**Search over share of Cu replaced by Li for the target lattice parameter a of Cu2AuSn (Amm2)**

For Cu2AuSn (Amm2), we vary the share of Cu replaced by Li and calculate the lattice parameter a with r2SCAN in VASP until it meets 4.2747 Å, within 0.0080 Å. We can run calculations only at 0, 6.25, 12.5 and 25 %.

A first run at 6.25 % returns 4.3500 Å. The value lies above the target. A single run gives no direction, so we try 0 % next and obtain 4.2699 Å. The target of 4.2747 Å is met within the tolerance, so no further run is needed. An interpolation between the runs places a value of exactly 4.2747 Å near 0.37 %.